**Finding a target band gap among crystals that contain chlorine**

Using rev-vdW-DF2 in CP2K, the band gap was calculated for one candidate at a time, to find which of 12 crystals that contain chlorine reaches 5.255 eV, within 0.200 eV. Structures were relaxed with PBEsol first, and the properties were then calculated on those fixed structures with a different method. We already know the mean atomic mass for all candidates, as shown below.

| candidate | structure | mean atomic mass (u) |
|---|---|---|
| ScCl3 | P6_3/m | 37.83 |
| Ni3Sb2PCl | C2 | 69.43 |
| Ag5Cl4F | I4/mmm | 70.01 |
| Li4ICl3 | Pm-3m | 32.63 |
| YCl3 | P6_3/m | 48.81 |
| YClO | P4/nmm | 46.79 |
| Li4I3Cl | Pm-3m | 55.49 |
| LaCl3 | P6_3/m | 61.31 |
| CsScCl4 | P4_2/nmc | 53.28 |
| Li2ICl | P4/mmm | 44.06 |
| LiCl | rock salt | 21.20 |
| LuCl3 | P6_3/m | 70.33 |

Within crystals that contain chlorine, the mean atomic mass and the band gap have mostly moved in opposite directions in earlier results: a higher mean atomic mass, a smaller band gap. That helps decide where to look.

The first candidate is CsScCl4, whose band gap comes out at 4.571 eV. The result lies below the target. We therefore moved to a lower mean atomic mass and tried YClO (46.79 u), which gives 5.120 eV. That settles it. This crystal is the one looked for, after two runs in total.